At which pressure does the change in volume per atom of CO2 (rutile) reach -9.8 %, within 0.5 %? You answer this with PET-OMat-S+D3(BJ) calculations in UPET. You can run the calculation only at 0.5, 1, 1.5 and 2 GPa.

Run one uses 0.5 GPa and returns -6.1 %. The first value is too high, and the setting behind it already lies at the edge of the range. The remaining candidates all lie on one side, and 1.5 GPa comes next. It yields -12.6 %. A straight line through the two latest points meets the target at roughly 1.07 GPa. At 1 GPa, the nearest setting, the result is -9.8 %. With -9.8 % at 1 GPa, the target is met, and the search ends after three runs.